One of 14 crystals that contain arsenic is wanted with a Debye temperature of 348 K, within 9 K. Candidates are calculated one at a time with PBEsol, using VASP. Each candidate's mean nearest-neighbour distance has been calculated before, and those values are collected below.

| candidate | structure | mean nearest-neighbour distance (Å) |
|---|---|---|
| Al4As3P | R3m | 2.4234 |
| Al4Sb3As | R3m | 2.5893 |
| InCdAsTe | R3m | 2.6677 |
| Ga2InAs3 | Imm2 | 2.4777 |
| Ga4Sb2AsP | Pm | 2.4510 |
| Be2GeSnAs4 | I-4 | 2.3165 |
| Al3Ga3AsP5 | P3m1 | 2.3700 |
| Y4Bi3As | Pm-3m | 3.0635 |
| NbFeAs | half-Heusler | 2.4393 |
| GaBAsP | Pmm2 | 2.1384 |
| PtAs2 | Pa-3 | 2.4512 |
| ZnGeAs2 | I-42d | 2.4405 |
| WAs2 | I4/mcm | 2.5600 |
| Ca3Ag3AsP2 | P-6 | 2.7367 |

Among crystals that contain arsenic, the mean nearest-neighbour distance and the Debye temperature tend to move in opposite directions in earlier results, so a larger mean nearest-neighbour distance points to a lower Debye temperature. This helps decide where to look.

To start with, Al4As3P is calculated and gives 409 K. Being too high, the result points towards a larger mean nearest-neighbour distance, so WAs2 is tried next. Its mean nearest-neighbour distance is 2.5600 Å, and it yields 353 K. That is within the tolerance, so this crystal is the one the search was looking for, found after two runs.